For Si3GeSnC3 (P3m1), the pressure is sought at which the mean nearest-neighbour distance equals 1.959 Å to within 0.002 Å. The runs were made in GPAW with r2SCAN. Only the settings 0, 3, 6, 9 and 12 GPa are available for the runs.

A first run was made at 0 GPa, giving 1.995 Å.

With the value so far being too high, the search is moved towards 6 GPa, because pressure usually brings the atoms closer together. This run gives 1.971 Å.

Drawing a straight line through the last two results gives about 9.0 GPa for the target. At 9 GPa, the nearest setting available, 1.960 Å was found.

The tolerance is met, so the search is ended here.

All completed runs are given in the following table, listed in the order in which they were made.

```
pressure (GPa)  mean nearest-neighbour distance (Å)
0                                             1.995
6                                             1.971
9                                             1.960
```